For Ga2Tl2Te3Se (Pma2), the share of Te replaced by S giving a lattice parameter c of 7.8268 Å, with a tolerance of 0.0200 Å, was searched for. The calculations were carried out at the PET-OMAD-S level using UPET 0.3.1. For this search, computations are limited to the settings 0, 33.3, 66.7, 83.3 and 100 %.

Initially, 100 % was used, and 7.7798 Å was obtained.

A value below the target was obtained in the first run, which used a setting at one end of the range. The search is therefore continued on the one remaining side, with 83.3 %. The result is 7.8887 Å. The search is ended without a suitable setting. For the neighbouring settings 83.3 % and 100 %, results on either side of 7.8268 Å were obtained, and neither lies within the tolerance. The nearest result, 7.7798 Å, was given by 100 %. Linear interpolation between the two places the target at about 93 %.